**Finding a wanted band gap among crystals that contain zinc**

We search 8 crystals that contain zinc for a band gap of 1.353 eV, within 0.060 eV. Each candidate is calculated in turn with PBE+D3 in CP2K. The geometries used here come from a prior PBEsol relaxation. We already have the mean atomic mass for every candidate, as follows.

```
candidate    structure  mean atomic mass (u)
MgZn4CdS6           C2                  49.2
MgZn4CdSe6          C2                  72.7
Zn2AsF             R3m                  56.2
Zn2SiGeN4           Pc                  35.9
MgZn4CdTe6          C2                  97.0
ZnS                R3m                  48.7
MgZn4CdO6           C2                  41.2
Zn2Cd4Se3S3       P3m1                  76.1
```

Earlier results for crystals that contain zinc show that those with a higher mean atomic mass mostly have a smaller band gap. This guides the choice.

1. The search begins with Zn2Cd4Se3S3. The calculated band gap is 0.746 eV.
2. The value is below the target, so we pick a lower mean atomic mass. MgZn4CdSe6 has 72.7 u and gives 1.321 eV.

This is the crystal sought. The search ends after two runs.